Aim: the strain along [001] under uniaxial stress that brings the volume per atom of NiSi (Pmmn) to 11.18 Å³, within 0.01 Å³. Method: MS2 in VASP. My calculations are restricted to the settings -4.5, -3, -1.5 and 0 %, so I cannot evaluate any value in between.

Run 1 is at 0 %. It gives 11.25 Å³.

So far the value is too high. It is known that stretching a crystal usually gives it more volume. I therefore choose −1.5 % as the next setting and obtain 11.18 Å³.

This is close enough to 11.18 Å³, so no further run is needed.